# Setting the lattice parameter a of Cd2Pt (antifluorite) by varying the share of Pt replaced by Cu

The aim here is to find the share of Pt replaced by Cu at which the lattice parameter a of Cd2Pt (antifluorite) comes to 6.407 Å, within 0.008 Å. Each step is an r2SCAN-L calculation run in VASP. Calculations are available only at 0, 25, 50, 75 and 100 %, so the answer has to be one of these settings.

Starting at 100 %, we find 6.276 Å.

Too low at the outermost setting: the remaining candidates all lie on one side. Moving to 75 %, we obtain 6.322 Å.

A linear estimate based on the last two results gives about 29 %. The closest setting available is 25 %, and there the result is 6.408 Å.

That is close enough to 6.407 Å, and the search stops after three runs.